Which biaxial strain in the (0001) plane gives Al2O3 (R-3c) an in-plane stress of 10.39 GPa, to within 1.00 GPa? Calculations with PET-OMat-S+D3(BJ) in UPET are used to find out. Consider only -2, -1, +1 and +2 %, since runs at any other setting are not possible here.

Start with +1 %. The result is 5.39 GPa. The current result is too low. It is known that more stretching needs more tensile stress. The search therefore moves to +2 %, which gives 10.44 GPa. This meets the target of 10.39 GPa within the tolerance. The search ends after two runs.